### The volume per atom of crystals that contain gallium: a search for a target value

Calculations with r2SCAN+D4 in the unnamed code are used to search 10 crystals that contain gallium. The target is a volume per atom of 25.1 Å³, with a tolerance of 0.8 Å³. One candidate is calculated at a time. The mean atomic mass requires no new calculation. The table shows it for every candidate.

| candidate | structure | mean atomic mass (u) |
|---|---|---|
| AlGaO3 | R-3 | 28.94 |
| GaSe | P6_3/mmc | 74.35 |
| Ga4AsP3 | Amm2 | 55.84 |
| MgZnGaAgS4 | I-4 | 49.44 |
| Mg2GaIn3O8 | R-3m | 42.20 |
| Ga3InS4 | P3m1 | 56.53 |
| AlGaBi2 | I-42d | 128.67 |
| AlGa2Cd3Bi3Te3 | Cc | 126.12 |
| Al2GaTl3TeSe5 | Cm | 104.94 |
| Be2GaCuS4 | I-42m | 34.94 |

The choice is guided by a trend. For crystals that contain gallium, those with a higher mean atomic mass mostly show a larger volume per atom. We begin with Mg2GaIn3O8. The result is 12.1 Å³. The value is too low. A higher mean atomic mass is called for, so Al2GaTl3TeSe5 comes next (104.94 u). The result is 29.0 Å³. The result lies above the target. We therefore turn to a crystal with a lower mean atomic mass: GaSe, at 74.35 u. Its value is 24.7 Å³. With this result the target is met. The search ends here.